Using tblite with GFN1-xTB, the workflow calculates the effective hole mass of 14 crystals that contain selenium one by one until it finds a value of 0.755 mₑ, within 0.010 mₑ.

For each candidate, the minimum direct gap is known from previous calculations. The values are as follows.

```
candidate,structure,minimum direct gap (eV)
W2Mo2Se3S5,Cm,1.52
W3MoSe8,Pmm2,1.41
WMoSe4,P-3m1,1.23
W2MoSe2S4,Cm,1.75
W2Se3S,Cm,1.70
W4Se7S,Cm,1.57
WSeS,P6_3mc,2.08
Mo4Se5S3,Cm,1.28
WMo3Se8,Pmm2,1.24
W2Se3S,P3m1,1.67
WSe2,P6_3/mmc,1.97
W2Mo2TeSe7,Pm,1.16
W4SeS7,Pm,1.90
W2Mo2Se3S5,Pm,1.49
```

Among crystals that contain selenium, earlier results show that those with a larger minimum direct gap mostly have a smaller effective hole mass. This guides the choice of the next candidate.

Starting the search, WMo3Se8 is calculated first and gives 0.970 mₑ. This is too high, so the next candidate should have a larger minimum direct gap. The choice is W2Se3S (P3m1), whose minimum direct gap is 1.67 eV, and it gives 0.758 mₑ. This crystal is therefore the one the search was looking for, and the search ends after two runs.